Among 14 crystals that contain tin, we searched for one with a band gap of 1.685 eV, within 0.100 eV, calculating the band gap with LDA in GPAW for one candidate at a time. The calculations were carried out on structures relaxed with PBEsol. The following table contains the mean atomic mass of all candidates, which was known in advance.

```
candidate,structure,mean atomic mass (u)
SiSnC2,P-4m2,42.70
TiSn3S8,R-3m,55.04
Mg4Si2GeSnO12,P1,26.84
Ba2TiSnO6,P4mm,53.72
NiCuAgSn,Pm,87.20
Si3GeSn2,I-4m2,65.72
AgAu2Sn,Cmcm,155.13
CuAuSn2,P-31m,124.48
Si3Sn2Pb3,P3m1,117.91
GeSn,P3m1,95.67
Ge3Sn4C,P-43m,88.09
Zn4Si2GeSnO12,R3,35.05
HfSn3O8,P2/m,55.22
Zr2Ge2SnC,I-4m2,76.40
```

Previous results on crystals that contain tin showed the mean atomic mass and the band gap mostly moving in opposite directions, those with a higher mean atomic mass having a smaller band gap. This guided the search.

We began with Ge3Sn4C, which gave 0.000 eV. The value lay below the target, and the search moved to a lower mean atomic mass. The candidate Zn4Si2GeSnO12, with a mean atomic mass of 35.05 u, gave 2.570 eV. A linear estimate from the last two results indicated a mean atomic mass of about 53.31 u. The nearest remaining candidate, Ba2TiSnO6 (53.72 u), yielded 2.507 eV. This result was too high, so a crystal with a higher mean atomic mass was taken next: Zr2Ge2SnC, with 76.40 u, gave 0.000 eV. The last two results, joined by a straight line, pointed to a mean atomic mass of about 61.16 u. Among those left, Si3GeSn2 was closest at 65.72 u, and it gave 0.215 eV. The result fell short of the target, so a candidate with a lower mean atomic mass was calculated next. For TiSn3S8, with 55.04 u, the result was 0.324 eV. The interval from 53.72 u to 55.04 u in mean atomic mass was indicated by the results and the search rule as the location of the wanted crystal. No untried candidate lay within it, so the search was closed. The closest computed value was that of Ba2TiSnO6, 2.507 eV.